### Finding the biaxial strain in the (100) plane at which KAs2HO6 (P2_1/c) reaches a target minimum direct gap

Using CP2K 2026.2 with PBE, runs at several settings were made to find the biaxial strain in the (100) plane at which the minimum direct gap of KAs2HO6 (P2_1/c) is 2.547 eV, within 0.009 eV. Only the settings 0, +1.2, +2.4 and +3.6 % were available for the runs.

The search begins at 0 %, where the result is 2.567 eV. Run one used an end setting and came out too high. That leaves settings on one side only. Next is +1.2 %, which gives 2.523 eV. Neither 0 % nor +1.2 % meets the tolerance, although the target of 2.547 eV lies between their results and the two settings are neighbours. The closest result is 2.567 eV, from 0 %. Drawing a straight line between both results gives about +0.5 % for the target.